# Adjusting pressure to reach a chosen mean nearest-neighbour distance in MgHgS2 (P-4m2)

This search varies the pressure for MgHgS2 (P-4m2). The target mean nearest-neighbour distance is 2.454 Å, within 0.003 Å. Each run is a calculation with r2SCAN in VASP 6.6.1. The available settings are 0, 1, 2 and 4 GPa. No other setting can be run.

The search starts at 0 GPa. The result is 2.479 Å. Result so far: too high. From physics, pressure usually brings the atoms closer together. The search therefore continues with 2 GPa, which gives 2.452 Å. The result is close enough to the target. No further run is needed.